**Finding the biaxial strain in the (001) plane that gives TiNbRu2 (P4/mmm) a chosen volume per atom**

This search uses PBEsol in VASP to find the biaxial strain in the (001) plane at which TiNbRu2 (P4/mmm) reaches a volume per atom of 14.916 Å³ within 0.020 Å³. Keep in mind that the search is limited to the settings -1, 0, +1 and +2 %, because runs can only be carried out at these.

Our first calculation is at +2 %. The result is 15.074 Å³. The result so far is too high. Since stretching a crystal usually gives it more volume, the next setting should lie on the side that corrects this, so we ran +1 %, which gave 14.929 Å³. That is close enough to the target of 14.916 Å³, and no further runs were needed. In total the search took two runs.